Mean nearest-neighbour distance of Si5Ge3Sn2 (R3m) as a function of pressure

The aim was to find the pressure at which the mean nearest-neighbour distance of Si5Ge3Sn2 (R3m) reached 2.4784 Å, within 0.0010 Å. This was answered with GFN1-xTB calculations in tblite. Only the settings 0, 0.5, 1 and 2 GPa were available for the runs.

A first run at 0 GPa gave 2.4839 Å. With the value so far too high, the search moved to the side indicated by the physics, because pressure usually brings the atoms closer together. The run at 0.5 GPa gave 2.4783 Å. That met the target of 2.4784 Å within the tolerance, so the search stopped. Interpolating between the runs gave about 0.491 GPa for exactly 2.4784 Å.